The mean nearest-neighbour distance of NbWSiC (R3m) as a function of biaxial strain in the (0001) plane

Goal: a mean nearest-neighbour distance of 2.275 Å for NbWSiC (R3m), within 0.001 Å, by choice of biaxial strain in the (0001) plane. The runs are done with PBEsol in VASP. Only the settings 0, +1.2, +2.4 and +3.6 % are available for runs.

The search begins at 0 %, with a result of 2.261 Å.

It is known that stretching a crystal usually moves its atoms apart. The value so far is too low, so the next run uses +2.4 %, with a result of 2.269 Å.

A straight line through the last two runs reaches the target at about +4.2 %. The nearest available setting is +3.6 %, which gives 2.275 Å.

The result lies within the tolerance, and the target of 2.275 Å is met after three runs.